### Searching crystals of four elements for a given maximum zone-centre phonon frequency without LO shift

Target: a maximum zone-centre phonon frequency without LO shift of 565 cm⁻¹, within 10 cm⁻¹. Candidates: 10 crystals of four elements. Each is calculated in turn with r2SCAN in VASP. Known values of the volume per atom, from earlier calculations:

\begin{tabular}{lrr}
\hline
candidate & structure & volume per atom (Å³) \\
\hline
Al4SbAs2P & P3m1 & 23.8 \\
Ga5SbAs2P2 & Imm2 & 22.8 \\
Al2GaAsP2 & Imm2 & 21.2 \\
Cd3SnTeSe3 & P3m1 & 32.2 \\
HfNbCN & P4/mmm & 11.5 \\
Sc2AlGaN4 & Pmmm & 10.3 \\
GaIn3SbAs3 & Pmm2 & 28.6 \\
ZrNbCN & P4/mmm & 11.7 \\
Cd2HgSeS2 & P3m1 & 26.8 \\
Mg3Be2Se4S & I-4m2 & 21.6 \\
\hline
\end{tabular}

The choice is guided by earlier results for crystals of four elements: where the volume per atom is larger, the maximum zone-centre phonon frequency without LO shift is mostly lower.

1. The search starts with Al4SbAs2P, which gives 437 cm⁻¹.
2. The result falls short of the target, so a crystal with a smaller volume per atom follows. Al2GaAsP2, with 21.2 Å³, gives 440 cm⁻¹.
3. That is too low, so the next candidate has a smaller volume per atom: ZrNbCN, at 11.7 Å³. It gives 575 cm⁻¹.

A match. Search finished after three runs.